Here's the question: at which pressure does the maximum zone-centre phonon frequency without LO shift of V2RuMo (Heusler) reach 255 cm⁻¹, to within 1 cm⁻¹? We answer it with r2SCAN calculations in VASP. Our options for the calculation are 0, 1.5, 3, 4.5 and 6 GPa. Any answer has to be one of these.

At 3 GPa, the first calculation comes out at 260 cm⁻¹. Too high, then. With a single point there's no telling which direction helps, so we try 0 GPa and get 255 cm⁻¹. That is within the tolerance, so we stop.